This search covers 13 crystals of space group Cmcm. The goal is a mean nearest-neighbour distance of 1.932 Å within 0.030 Å, and candidates are calculated one after another using SevenNet-l3i5 in SevenNet 0.13.0. The table below gives the known mean atomic mass of each candidate.

| candidate | mean atomic mass (u) |
|---|---|
| Cu2S | 53.05 |
| CoB | 34.87 |
| Sb3N5 | 54.41 |
| SrLi2TaNbO7 | 40.61 |
| InCuAu | 125.11 |
| SrCuBiO3 | 68.02 |
| LiTaO3 | 47.18 |
| YAlSi | 47.99 |
| TaSbSe5 | 99.65 |
| SrRuO3 | 47.34 |
| Cu2O | 47.70 |
| LiNbO3 | 29.57 |
| Cu2Se | 68.69 |

For crystals of space group Cmcm, previous results indicate that the mean nearest-neighbour distance mostly rises with the mean atomic mass: a higher mean atomic mass tends to mean a larger mean nearest-neighbour distance. The choice of candidate follows this trend.

Starting with Cu2Se, we obtain 2.346 Å.

That is above the target, so the next candidate should have a lower mean atomic mass: LiNbO3, whose mean atomic mass is 29.57 u. It gives 1.932 Å.

This crystal falls within the tolerance of the target, so the search ends with it.